Finding the strain along [111] under uniaxial stress that gives TiN (rock salt) the c-axis product of resistivity and mean free path we want

We want the strain along [111] under uniaxial stress at which the c-axis product of resistivity and mean free path of TiN (rock salt) reaches 6.15 ×10⁻¹⁶ Ω m², within 0.03 ×10⁻¹⁶ Ω m², and we find it with PBEsol calculations in the unnamed code. Here the calculations cover -2, -1, +1 and +2 % and no other settings.

At −1 %, our first calculation gives 5.82 ×10⁻¹⁶ Ω m². We're below the target, but with a single run we can't tell which direction helps. So we run at −2 % and get 5.69 ×10⁻¹⁶ Ω m².

The linear estimate from the last two runs puts the target at about +1.5 %. So we go to +2 %, the nearest setting we have, which gives 6.29 ×10⁻¹⁶ Ω m². If we draw a straight line through the last two points, it reaches the target near +1.1 %. We run the closest available setting, +1 %, and get 6.16 ×10⁻¹⁶ Ω m². Close enough: the result sits within the tolerance, so the search ends here.

This table collects the runs described above, in the order we did them.

```json
[
  {"strain (%)": -1, "c-axis product of resistivity and mean free path (×10⁻¹⁶ Ω m²)": 5.82},
  {"strain (%)": -2, "c-axis product of resistivity and mean free path (×10⁻¹⁶ Ω m²)": 5.69},
  {"strain (%)": 2, "c-axis product of resistivity and mean free path (×10⁻¹⁶ Ω m²)": 6.29},
  {"strain (%)": 1, "c-axis product of resistivity and mean free path (×10⁻¹⁶ Ω m²)": 6.16}
]
```